## Search over thickness of a film with (010) faces for a target net spin moment per atom of FeCoNi (Imm2)

Goal: a net spin moment per atom of 1.70 μB (tolerance 0.01 μB) for FeCoNi (Imm2), by adjusting the thickness of a film with (010) faces. Method: PBE in SIESTA 5.4.2. The geometries come from a prior relaxation with PBEsol. The available settings are limited to 3.5, 5.3, 7 and 8.8 Å, and I have no runs at any other value.

I started at 5.3 Å and obtained 1.77 μB. With the value too high and only one run done, I chose 3.5 Å as a probe. It gave 1.81 μB. Since the value moved away from the target, I went to 7 Å on the opposite side and obtained 1.73 μB. The last step went the right way but not far enough, so I ran 8.8 Å next. It gave 1.71 μB. The result lies within the tolerance of the target, so no further runs are needed.